Which strain along [0001] under uniaxial stress brings the uniaxial stress of Si3Ge2Sn (P3m1) to 0.619 GPa, give or take 0.100 GPa? The answer comes from PBE calculations in GPAW 26.7.0. Results are available for -1, -0.5, +0.5 and +1 %, and nowhere in between.

First, at +1 %: 1.291 GPa. It is known that more stretching needs more tensile stress. With the current value too high, the next setting is −0.5 %, and it gives −0.680 GPa. A straight line through the last two runs reaches the target at about +0.49 %. The nearest available setting is +0.5 %, which gives 0.659 GPa. That result is close enough to 0.619 GPa, and the search stops after three runs.

Below is a record of each run described so far, listed in the order in which it was carried out.

```
strain (%)	uniaxial stress (GPa)
1	1.291
-0.5	-0.680
0.5	0.659
```